**Screening crystals that contain lead by transverse speed of sound**

We have 9 crystals that contain lead. We want one whose transverse speed of sound is 2.0 km/s, give or take 0.1 km/s. Candidates are calculated one by one with MACE-MPA-0 in MACE. We start from known values. Earlier calculations give the mean nearest-neighbour distance listed here for each candidate.

```
candidate      structure  mean nearest-neighbour distance (Å)
Si4Ge3Sn3PbC5         Pm                                 2.09
Ti3Co3Si2Pb        P-62m                                 2.39
Si10GePb              Cm                                 2.39
Ge4SnPb             P2_1                                 2.56
CaTi2PbO6           Pmm2                                 1.97
Ge7Pb               P3m1                                 2.51
Be3PbO4            P-62c                                 1.73
SnPb5Te6            C2/m                                 3.25
MnAgPtPb           F-43m                                 2.89
```

For crystals that contain lead, earlier results link mean nearest-neighbour distance and transverse speed of sound. Where the mean nearest-neighbour distance is larger, the transverse speed of sound is mostly lower. That steers the search. MnAgPtPb comes first. Its transverse speed of sound is 0.9 km/s. A smaller mean nearest-neighbour distance should bring the value up. So we try Si4Ge3Sn3PbC5, at 2.09 Å. The result is 2.4 km/s. A larger mean nearest-neighbour distance should bring the value down. So we try Ti3Co3Si2Pb, at 2.39 Å. The result is 2.5 km/s. So Ti3Co3Si2Pb moved us away from the target. The rule of thumb fails here, and the mean nearest-neighbour distance is not the whole story. The search goes on. A larger mean nearest-neighbour distance should bring the value down. So we try Ge4SnPb, at 2.56 Å. The result is 2.0 km/s. So this crystal is the one sought. We stop here.